Among 11 crystals that contain nickel, I searched for one whose shear modulus equals 33.22 GPa to within 3.00 GPa, using rigid-ion Morse calculations in LAMMPS 22 Jul 2025, one candidate at a time. The volume per atom of each candidate is known from earlier calculations and is listed below.

```
candidate          volume per atom (Å³)
ZrTiNi2O6 (R3)                    11.05
ZnNi3O4 (R-3m)                     9.16
ZrNiO3 (R-3)                      11.75
Mn2NiO3 (P-3m1)                   10.31
Ti2MnNi3O8 (R-3m)                 10.85
Zn2Ni3O5 (R-3m)                    9.14
Mg4Zn3NiO8 (P3m1)                 11.87
ZnNiO2 (Cm)                       11.77
NiO (rock salt)                    9.19
TiZn3NiSiO8 (R3m)                 10.00
TiCoNiSnO6 (R3)                   10.92
```

I picked the next candidate using a trend seen in earlier results for crystals that contain nickel, where those with a larger volume per atom mostly have a lower shear modulus. Starting with ZnNi3O4, I obtain 115.43 GPa. Because this is too high, I picked Mg4Zn3NiO8 next, with a larger volume per atom (11.87 Å³). The calculation yields 33.25 GPa. With this result, the crystal meets the target value 33.22 GPa, and no further candidates were needed.